**A crystal with a chosen Young's modulus among crystals that contain indium**

Which of 13 crystals that contain indium has a Young's modulus of 65 GPa, within 2 GPa? The Young's modulus is calculated for one candidate at a time with GFN1-xTB in tblite.

Previous calculations supply the following values of mean nearest-neighbour distance:

```json
[
  {"candidate": "In5As3P2 (Imm2)", "mean nearest-neighbour distance (Å)": 2.595},
  {"candidate": "Ga5InP6 (Cm)", "mean nearest-neighbour distance (Å)": 2.439},
  {"candidate": "Al2In2AsP3 (Cmm2)", "mean nearest-neighbour distance (Å)": 2.429},
  {"candidate": "Al4GaInP6 (C222)", "mean nearest-neighbour distance (Å)": 2.417},
  {"candidate": "In8As5P3 (P2)", "mean nearest-neighbour distance (Å)": 2.599},
  {"candidate": "AlGa3InAsP4 (Cm)", "mean nearest-neighbour distance (Å)": 2.418},
  {"candidate": "AlIn3P3N (P3m1)", "mean nearest-neighbour distance (Å)": 2.387},
  {"candidate": "In6P5N (P31m)", "mean nearest-neighbour distance (Å)": 2.454},
  {"candidate": "AlGa2In2P5 (Cm)", "mean nearest-neighbour distance (Å)": 2.426},
  {"candidate": "Al2Ga3InP6 (C2)", "mean nearest-neighbour distance (Å)": 2.407},
  {"candidate": "Ga5InAs3P3 (P31m)", "mean nearest-neighbour distance (Å)": 2.449},
  {"candidate": "GaInAs2 (P-4m2)", "mean nearest-neighbour distance (Å)": 2.520},
  {"candidate": "AlIn2P3 (I-4m2)", "mean nearest-neighbour distance (Å)": 2.488}
]
```

Among crystals that contain indium, a larger mean nearest-neighbour distance has mostly gone with a lower Young's modulus in earlier results, and the search uses this.

The calculation for In5As3P2, the first candidate, gives 49 GPa. The last value is too low. A smaller mean nearest-neighbour distance points to GaInAs2, at 2.520 Å, which gives 51 GPa. To raise the result, we choose In6P5N, whose mean nearest-neighbour distance of 2.454 Å is smaller. The calculation gives 66 GPa. With a value this close to the target of 65 GPa, this crystal is the answer, found after three runs.